## Which of the films that contain copper has the wanted work function

The question is which of 10 films that contain copper has a work function of 5.083 eV, within 0.050 eV. The work function is calculated for one candidate at a time with PBEsol in VASP. Earlier calculations provide the mean nearest-neighbour distance for all candidates, listed here.

| candidate | crystal structure | film | mean nearest-neighbour distance (Å) |
|---|---|---|---|
| MgCu(110) | P4mm | 4.4 Å | 2.52 |
| CuIr2(101) | I4/mcm | 5.3 Å | 2.44 |
| Hf2Al3Cu(010) | Cm | 8.6 Å | 2.59 |
| Al2CuAg(110) | P4mm | 9.9 Å | 2.63 |
| ZnCuO2(11-20) | P3m1 | 8.0 Å | 1.89 |
| CuAuTe(010) | Cmcm | 4.4 Å | 2.54 |
| BaCu2AsP(100) | I4mm | 6.1 Å | 2.48 |
| Cu3Au3Si2(100) | – | 7 Å, Au at the surface | 2.50 |
| Al3NiCu2(10-10) | – | 7 Å, Al at the surface | 2.46 |
| Mg2Al3Cu2Ge(001) | – | 14 Å, Ge at the surface | 2.51 |

For films that contain copper, earlier results suggest that a larger mean nearest-neighbour distance mostly goes with a smaller work function, and the choice of candidates follows this.

The calculation for ZnCuO2(11-20), the first candidate, gives 5.662 eV. The result is above the target. I turn to a crystal with a larger mean nearest-neighbour distance, CuIr2(101) (2.44 Å), which gives 5.175 eV. A linear estimate from the last two results gives a mean nearest-neighbour distance of about 2.54 Å. The closest remaining candidate is CuAuTe(010) (2.54 Å). Its result is 4.012 eV. A straight line through the last two results puts the target at a mean nearest-neighbour distance of about 2.45 Å. Of those left, Al3NiCu2(10-10) comes nearest (2.46 Å). It gives 4.401 eV. Summary after four runs: the search found no crystal. With 5.083 eV as the target, the search rule and the results in hand place the wanted mean nearest-neighbour distance between 2.44 Å and 2.46 Å, and no remaining candidate has a value there. The closest result was 5.175 eV, for CuIr2(101).